The target is a Fermi velocity of 4.4 ×10⁵ m/s, within 0.2 ×10⁵ m/s. There are 12 crystals of space group R-3m to choose from. Candidates are calculated one by one, using PBE in GPAW. These calculations used fixed structures. They had been relaxed earlier with PBEsol. The mean atomic mass is already available for all candidates. The table gives it.

```
candidate  mean atomic mass (u)
NiPt                     126.89
TiNbSi2                   49.24
TiCu                      55.71
InAg2                    110.19
AlCo                      42.96
PtTe                     161.34
NbRu                      96.99
TiTaSi2                   71.25
TiSnN2                    48.65
Hg2SeS                   128.05
Ta2BP                    100.92
TiVSi2                    38.74
```

The choice is guided by earlier results. In crystals of space group R-3m, the mean atomic mass and the Fermi velocity mostly rise together. A higher mean atomic mass points to a higher Fermi velocity.

The search begins with TiCu. The Fermi velocity is 3.5 ×10⁵ m/s. The result is below the target. A crystal with a higher mean atomic mass is needed. TiTaSi2 has a mean atomic mass of 71.25 u, and it gives 4.1 ×10⁵ m/s. That is too low. So the next crystal should have a higher mean atomic mass. The choice is NbRu, with a mean atomic mass of 96.99 u. It gives 4.3 ×10⁵ m/s. This is the crystal we were looking for.